We calculate the ionisation energy of GaS (single layer) with LAK in VASP 6.6.1 at several values of the biaxial strain in its plane, and stop when it reaches 6.43 eV within 0.01 eV. These calculations start from structures that we relax beforehand with PBE. We restrict the search to 0, +1.5, +3 and +4.5 %, since the setup allows runs at these settings only.

We start at +4.5 % and get 6.41 eV. Because the first run starts at the end of the available range and falls short of the target, the search continues only on the remaining side. Setting +1.5 % follows and yields 6.53 eV. The next run, at +3 %, lies between +1.5 % and +4.5 %, whose results enclose the target. It gives 6.46 eV. Between +3 % and +4.5 %, which sit next to each other among the available settings, the result crosses 6.43 eV without either run landing within the tolerance. The search reports +4.5 % as the closest, at 6.41 eV. Linear interpolation gives about +3.9 %.

We list the runs from this report in the table below, keeping the order in which they were made.

```
strain (%)  ionisation energy (eV)
4.5                           6.41
1.5                           6.53
3                             6.46
```